Calculations with PBE in Quantum ESPRESSO were used to determine at which biaxial strain in the (001) plane the minimum direct gap of ZrTiO4 (I-4m2) comes to 2.372 eV, within 0.008 eV. Runs are available at 0, +1.5, +3 and +4.5 % and at no other settings, which means the setting in question can only be one of these.

At 0 %, the first value obtained is 2.499 eV. With the first run placed at an extreme setting and its result too high, the remaining choices all lay on one side of it. The search therefore continued with +3 %, and the result there was 2.371 eV.

This satisfies the tolerance, and the search is complete. Between the runs, a value of exactly 2.372 eV would correspond to about +2.98 %.